At which biaxial strain in the (110) plane does the minimum direct gap of ZnSe (zinc blende) reach 0.91 eV within 0.02 eV? Determined by calculations with WC in Elk. Structures were relaxed beforehand with PBEsol. The available settings are limited to 0, +1, +2 and +3 %.

At +1 %: 1.09 eV.
Too high, direction unknown from one run. Second run at +2 % gives 0.96 eV.
Correct direction but too small a step. Run at +3 % gives 0.84 eV.
Neither +2 % nor +3 %, the two settings whose results enclose 0.91 eV, is within tolerance. +2 % is closer, giving 0.96 eV. A straight line between them places the target at approximately +2.4 %.